Which of 10 crystals that contain nitrogen has a Debye temperature of 829.1 K, within 20.0 K? We calculated the Debye temperature with SevenNet-0 in SevenNet 0.13.0, one candidate at a time. Values of the volume per atom from earlier calculations are collected for all candidates in the following table.

```
candidate          volume per atom (Å³)
Ta2Nb3C2N3 (Amm2)                  11.3
Mg3CdN (Pm-3m)                     17.2
ScInN2 (P4/mmm)                    12.3
HfTi2MoN4 (P4mm)                   10.3
GeSnN2 (P2_1/c)                    16.7
Ti6CN5 (C2/m)                       9.7
Hf2GeN4 (Pm)                       14.9
Nb8C7N (P-3m1)                     11.4
YScN2 (P4/nmm)                     13.3
Ba2IN (R-3m)                       32.4
```

Earlier results for crystals that contain nitrogen show that those with a larger volume per atom mostly have a lower Debye temperature. This trend was used to guide the choice among the candidates.

We began with Mg3CdN, for which the Debye temperature is 308.6 K. To raise the result, we selected a crystal with a smaller volume per atom: Ti6CN5, at 9.7 Å³. Its calculation yields 836.4 K. As this value matches the target within the tolerance, the search ends with this crystal, after two runs in total.